Search over pressure for a chosen change in volume per atom of Ga4TeSe3 (P3m1)

Question: at which pressure does the change in volume per atom of Ga4TeSe3 (P3m1) reach -9.33 %, within 0.30 %? Answered with PET-OMat-S+D3(BJ) calculations in UPET 0.3.1. Only the settings 1, 2, 3 and 4 GPa are open for runs.

First run at 3 GPa: -7.62 %.

Above target. To find the direction, a second run at 1 GPa: -3.10 %.

The last two points put the target near 3.8 GPa on a straight line. Run at 4 GPa, the nearest available, gives -9.34 %.

This meets the target within the tolerance, and no further runs are needed.